The task is to determine the pressure that brings the minimum direct gap of H5C9SClO (P-1) to 1.988 eV, allowing a deviation of 0.005 eV. Each run is an r2SCANh calculation in VASP 6.6.1. The geometries used here come from an earlier relaxation with HSE06+D3. Consider only 0, 0.5, 1 and 2 GPa, since runs at any other setting are not possible here.

We begin at 0 GPa and obtain 2.021 eV. At the outermost setting the value is too high. The remaining candidates all lie on one side, and the next is 1 GPa. This run gives 1.953 eV. A straight line through the last two runs reaches the target at about 0.49 GPa. The nearest available setting is 0.5 GPa, which gives 1.985 eV. The value is accepted. In total, three runs were made.

All runs are tabulated below in the order performed.

```
pressure (GPa)  minimum direct gap (eV)
0                                 2.021
1                                 1.953
0.5                               1.985
```